This workflow searches for the pressure that brings the minimum optical phonon frequency of CO2 (rutile) to 99.7 cm⁻¹ (tolerance 0.6 cm⁻¹). Each run is a SevenNet-l3i5+D3(BJ) calculation in SevenNet. The workflow supports runs at the following settings only: 0, 1, 2 and 4 GPa.

The search begins with a run at 0 GPa. The result is 87.8 cm⁻¹. With the first run at the limit of the range giving too low a value, the remaining settings all lie on one side of it. Of these, 2 GPa is taken next. The result is 91.1 cm⁻¹. The change was in the right direction but too small, so we go further, to 4 GPa, which yields 99.9 cm⁻¹. The result is close enough to 99.7 cm⁻¹, and the search stops here after three runs. An interpolation between the runs puts the exact target of 99.7 cm⁻¹ at roughly 3.95 GPa.